The question here is at which strain along [110] under uniaxial stress the product of resistivity and mean free path of ZrAg (P4/nmm) reaches 12.88 ×10⁻¹⁶ Ω m², within 0.03 ×10⁻¹⁶ Ω m². We answer it with PBEsol calculations in VASP. Calculations are possible at 0, +1.2, +2.4 and +3.6 %, and at no other settings.

Our first setting is 0 %, which gives 12.56 ×10⁻¹⁶ Ω m².
With the first run at the end of the range already too low, every remaining candidate lies on one side. The workflow picks +1.2 % and obtains 12.77 ×10⁻¹⁶ Ω m².
The direction is right and the step was too short. Going on to +2.4 %, we get 12.87 ×10⁻¹⁶ Ω m².
This is within the tolerance of the target, so the search stops here.